Problem: which of 11 crystals of space group P6_3/mmc has a formation energy of −2.9718 eV/atom, within 0.0800 eV/atom? The formation energy is calculated for one candidate at a time with SevenNet-0+D3(BJ) in SevenNet. For each candidate, the mean nearest-neighbour distance from earlier calculations is listed here.

| candidate | mean nearest-neighbour distance (Å) |
|---|---|
| MoS2 | 2.4024 |
| InS | 2.5309 |
| InSe | 2.6641 |
| BiF3 | 2.3435 |
| WSe2 | 2.5382 |
| KTaO2 | 2.2843 |
| InCuO2 | 1.9290 |
| TiO2 | 1.8149 |
| InTe | 2.8272 |
| NaTaO2 | 2.1894 |
| LiTaO2 | 2.1150 |

Here we rely on earlier results for crystals of space group P6_3/mmc, in which a larger mean nearest-neighbour distance mostly goes together with a higher formation energy.

1. Starting with LiTaO2, the calculation gives a formation energy of −2.4214 eV/atom.
2. To bring the value down, InCuO2 is calculated (mean nearest-neighbour distance 1.9290 Å, smaller): −1.1723 eV/atom.
3. The value for InCuO2 went the wrong way, which shows that mean nearest-neighbour distance alone does not decide the outcome. We go on. To bring the result down, the search picks a crystal with a smaller mean nearest-neighbour distance: TiO2 (1.8149 Å). It gives −2.9251 eV/atom.

Here we have found the crystal in question, and no further run is needed.